## The maximum atomic spin moment of MnSe (NiAs type) as the biaxial strain in the (0001) plane is varied

The task is to find the biaxial strain in the (0001) plane at which MnSe (NiAs type) has a maximum atomic spin moment of 3.98 μB, to within 0.01 μB, using calculations with PBE in GPAW. Keep in mind that runs are available only at -2, -1, 0, +1 and +2 %, so the answer has to be one of these values.

We begin with a run at 0 %, which gives 3.94 μB. The value lies below the target. Since one run does not show the direction, we try -2 % next, which gives 3.88 μB. The linear estimate based on the last two runs is about +1.3 %. Since +1 % is the nearest setting we have, we run there and find 3.96 μB. If we draw a straight line through the two most recent results, it meets the target near +1.8 %. We therefore run at +2 %, the closest setting we can use, and get 3.98 μB. That is close enough to the target of 3.98 μB, and the search stops after four runs.